## Finding the biaxial strain in the (001) plane that gives Zn2TeS (P-4m2) a chosen density

At what biaxial strain in the (001) plane does the density of Zn2TeS (P-4m2) reach 5.190 g/cm³, within 0.009 g/cm³? Calculations with PBEsol in Quantum ESPRESSO 7.5 answer this. Only -3, -2, -1 and 0 % are open to calculation.

The first run, at 0 %, gives 5.166 g/cm³. So far the result is too low. We know that stretching a crystal usually lowers its density. That points to −1 %, which gives 5.209 g/cm³. No available setting works. The results for −1 % and 0 % straddle the target of 5.190 g/cm³, yet neither is within the tolerance. We report −1 %, which gives 5.209 g/cm³. A linear estimate places the target at about −0.6 %.